**Crystals of space group C2/c screened for a target band gap**

The goal is a band gap of 2.6 eV, within 0.1 eV, and the candidates are 9 crystals of space group C2/c. Calculations with revTPSS in VASP 6.6.1 are done for one candidate at a time. The crystal structures had been relaxed with PBE before these calculations were run.

The following table gives the mean atomic mass of every candidate. These values are known beforehand.

```
candidate	mean atomic mass (u)
Cs3GaP2	88.4
Mg3Sc2N4	24.3
HfTaVC3	74.4
HfTaMoC3	81.9
TaNbW2	160.4
Mg3In2N4	39.8
YNbO4	41.0
K3GaP2	41.5
Mg3Al2N4	20.3
```

The selection is guided by a trend seen in earlier results for crystals of space group C2/c: a higher mean atomic mass mostly comes with a smaller band gap.

1. We start with Mg3In2N4, which gives 0.1 eV.
2. That is too low. A candidate with a lower mean atomic mass is needed, so Mg3Al2N4 (20.3 u) comes next and gives 2.7 eV.

This is the crystal the search was looking for.